Worked exercise: from a list of 15 crystals of space group P6_3mc, identify one with a density of 3.077 g/cm³, give or take 0.100 g/cm³. The calculations use GFN1-xTB in tblite 0.8.0 and are done one by one.

The known mean atomic masses of the candidates are these.

| candidate | mean atomic mass (u) |
|---|---|
| Ge3Sn | 84.15 |
| SiGe3 | 61.49 |
| SiGe | 50.36 |
| Al4As3P | 45.46 |
| WSeS | 98.29 |
| GeSiC2 | 31.18 |
| SiGe2Sn | 73.01 |
| In3AsP2 | 80.22 |
| SiSn3 | 96.05 |
| Al4AsP3 | 34.47 |
| GeC | 42.32 |
| AlGa2As3 | 65.20 |
| B4P3N | 18.77 |
| Ge3C | 57.48 |
| Al3As2P | 43.63 |

Among crystals of space group P6_3mc, a higher mean atomic mass has mostly gone with a higher density in earlier results, and this guides which candidate to try.

Starting with Al4As3P, the calculation gives 3.505 g/cm³.

The result is above the target. The next candidate should have a lower mean atomic mass, and GeC, at 42.32 u, gives 5.657 g/cm³.

Against expectation, GeC moves us away from the target, so the mean atomic mass alone cannot guide the choice. We go on. To bring the value down, we move to GeSiC2, whose mean atomic mass of 31.18 u is lower. Its result is 4.392 g/cm³.

A linear estimate from the last two results points to a mean atomic mass of roughly 19.60 u. Among those not yet tried, B4P3N lies nearest with 18.77 u, and we obtain 3.027 g/cm³.

With this result we have found the crystal sought, and the search ends.